At which biaxial strain in the (100) plane does the effective electron mass of K3TaNb2O9 (Amm2) reach 0.56 mₑ, within 0.01 mₑ? Calculations with PBEsol in VASP answer this. The available settings are 0, +1.5, +3 and +4.5 %. No others can be used.

The search begins at 0 %, with a result of 0.44 mₑ. The search started from an extreme setting. That run gave a value that was too low. All remaining settings therefore lie on one side. The next choice was +1.5 %, which gave 0.50 mₑ. A straight line through the last two runs reaches the target at about +3.0 %. The nearest available setting is +3 %. It gives 0.56 mₑ. This meets the target of 0.56 mₑ within the tolerance. The search ends after three runs.